The volume per atom of ZnSe (zinc blende) as a function of biaxial strain in the (001) plane

The question considered here is the biaxial strain in the (001) plane at which ZnSe (zinc blende) attains a volume per atom of 23.419 Å³, with a tolerance of 0.020 Å³. Calculations with PET-OMat-S, carried out in UPET 0.3.1, are used to answer it. Calculations are available only at -1, -0.5, 0, +0.5 and +1 %.

A first calculation at 0 % yields 23.635 Å³.
The value obtained so far is too high. Since stretching a crystal usually gives it more volume, the next setting is −1 %, which gives 23.419 Å³.
This satisfies the tolerance. The search therefore ends, having required two runs in total.